## Screening crystals of space group P3m1 that contain sulfur for a target mean nearest-neighbour distance

Among 8 crystals of space group P3m1 that contain sulfur, I look for one with a mean nearest-neighbour distance of 2.53 Å, within 0.01 Å, calculating one candidate at a time with PET-OMAD-S in UPET. For each candidate, the mean atomic mass is already known. The table gives it.

<table>
<tr><th>candidate</th><th>mean atomic mass (u)</th></tr>
<tr><td>Hg6Te3Se2S</td><td>148.0</td></tr>
<tr><td>Cd6Te3Se2S</td><td>103.9</td></tr>
<tr><td>Mg2HgS3</td><td>57.6</td></tr>
<tr><td>Zn6Te3Se2S</td><td>80.4</td></tr>
<tr><td>CdSiCS</td><td>46.1</td></tr>
<tr><td>Zn2Cd2TeS3</td><td>72.4</td></tr>
<tr><td>LaAgSO</td><td>73.7</td></tr>
<tr><td>Cd8SeS7</td><td>75.2</td></tr>
</table>

Among crystals of space group P3m1 that contain sulfur, a higher mean atomic mass mostly goes with a larger mean nearest-neighbour distance, according to earlier results. That guides which candidate I try.

Mg2HgS3 goes first, at 2.46 Å. Too low, so I move to a higher mean atomic mass. Zn2Cd2TeS3 has 72.4 u and comes out at 2.44 Å. Zn2Cd2TeS3 breaks the rule of thumb and lands further from the target. The mean atomic mass is only part of it. Since the result lies below the target, I pick Cd8SeS7, whose mean atomic mass is higher at 75.2 u. It gives 2.53 Å. That is within the tolerance, so this is the crystal the search was for.